For CrW4 (R-3m), the volume per atom depends on the biaxial strain in the (11-20) plane. The aim is to find the setting that gives 14.411 Å³ within a tolerance of 0.030 Å³, and r2SCAN calculations in VASP 6.6.1 are used for this. Only a limited set of settings is available for the calculations, namely -3, -2, -1 and 0 %.

The first run, at 0 %, gives 14.936 Å³. It is known that stretching a crystal usually gives it more volume. With the current value too high, the setting is therefore moved to -2 %, and 14.593 Å³ is obtained. Drawing a straight line through the two most recent results places the target at about -3.1 %. The calculation is carried out at -3 %, the setting closest to this, giving 14.421 Å³. The target of 14.411 Å³ is thus met within the tolerance, and the search is complete after three runs.